Searching crystals of space group P-3m1 for a set maximum zone-centre phonon frequency without LO shift

Among 12 crystals of space group P-3m1, the aim was a maximum zone-centre phonon frequency without LO shift of 612 cm⁻¹ to within 20 cm⁻¹. Each candidate was calculated in turn with SevenNet-0 in SevenNet.

Earlier calculations had given the volume per atom for every candidate, as listed below.

| candidate | volume per atom (Å³) |
|---|---|
| BaSr2Hf3O9 | 14.415 |
| LiAg5F6 | 14.131 |
| AgAuPd2Sn2 | 18.711 |
| CuIr | 13.493 |
| Na2CoNiO4 | 10.543 |
| MnFe3Co2 | 10.789 |
| Ti5NbN6 | 9.860 |
| HfTaIn2Si2 | 19.017 |
| Ni3RuSi2 | 11.651 |
| VMnSb2 | 20.386 |
| ZrHfN2 | 11.990 |
| HfMnIn2Si2 | 18.454 |

We relied on a trend seen earlier for crystals of space group P-3m1, where those with a larger volume per atom mostly had a lower maximum zone-centre phonon frequency without LO shift. The search began with HfMnIn2Si2, at 175 cm⁻¹. The value fell short of the target, so we moved to a smaller volume per atom and took Na2CoNiO4 (10.543 Å³), which gave 416 cm⁻¹. The result was below the target, so Ti5NbN6 came next, at a smaller volume per atom of 9.860 Å³. It gave 594 cm⁻¹. That matched the target of 612 cm⁻¹, so the search stopped after three runs.